The task is to find which of 15 crystals that contain tellurium has a density of 6.09 g/cm³, within 0.20 g/cm³. For this, the density of one candidate after another is calculated with PET-OMAD-S, using UPET 0.3.1.

Before the search is started, the mean atomic mass is known for every candidate, as shown below.

| candidate | mean atomic mass (u) |
|---|---|
| In4Te2SeS (Fmm2) | 103 |
| AuPd2Te6 (P-31m) | 131 |
| La2TeO2 (I4/mmm) | 87 |
| SbAsTe2S (Cm) | 97 |
| Mg5Te3Se2 (R3m) | 66 |
| Li2GaPTe (P4/mmm) | 48 |
| SnTe (R3m) | 123 |
| Be5CdTe3S3 (P3m1) | 53 |
| TeSe3 (Im-3m) | 91 |
| Au2Ge2Te5 (P-3m1) | 131 |
| Sn4PbTe5 (I4/mmm) | 132 |
| SnPbTeS (P4/mmm) | 121 |
| Hg2TeSe (P-4m2) | 152 |
| Li3SbTe4 (I-42m) | 82 |
| Au3BiTe4 (C2/m) | 164 |

Among crystals that contain tellurium, a higher mean atomic mass has mostly been found together with a higher density in earlier results. The search is guided by this rule.

A value of 6.96 g/cm³ is obtained for Sn4PbTe5, the first candidate.

This result is too high, so a crystal with a lower mean atomic mass is chosen next: SnPbTeS, whose mean atomic mass is 121 u. It gives 7.00 g/cm³.

The result for SnPbTeS has moved away from the target, against the rule of thumb. So mean atomic mass is not all that counts, and the search is continued. A lower mean atomic mass should bring the value down, so In4Te2SeS is chosen, with 103 u. Its result is 6.06 g/cm³.

The crystal that was sought has thus been found.